# Picking out a crystal of wanted minimum direct gap from films with (010) faces

Target: a minimum direct gap of 1.403 eV, within 0.070 eV, from a pool of 11 films with (010) faces. Each run covers one candidate, using PBEsol in VASP 6.6.1. Earlier calculations give the mean nearest-neighbour distance of each candidate, listed below.

```
candidate           crystal structure    film  mean nearest-neighbour distance (Å)
GaInN2(010)                        Cm   6.7 Å                               1.9441
Si2N2O(010)                    Cmc2_1   8.3 Å                               1.6492
AlGaInAs3(010)                   Imm2   6.2 Å                               2.4935
TaVCdO6(010)                       Cm   5.5 Å                               1.8165
Al3Ga2AsP4(010)                    Cm   7.8 Å                               2.3445
Al2GaIn3As3P3(010)                 Cm  12.3 Å                               2.4173
Mg2ZnO3(010)                     Immm   4.2 Å                               2.1034
Al6Sb3As2P(010)                    Cm  12.5 Å                               2.4759
GaIn3N4(010)                       Cm   3.4 Å                               1.9453
Ga3SbAs2(010)                    Imm2  18.6 Å                               2.4820
CuAgS(010)                       Pnma   4.0 Å                               2.2192
```

For films with (010) faces, earlier results mostly pair a larger mean nearest-neighbour distance with a smaller minimum direct gap. Candidates are picked with this in mind.

The first candidate is Si2N2O(010), with a minimum direct gap of 3.088 eV.

Too high. Moving to a larger mean nearest-neighbour distance, we try Al3Ga2AsP4(010) (2.3445 Å) and get 1.415 eV.

That matches the target of 1.403 eV, and the search among crystals stops here.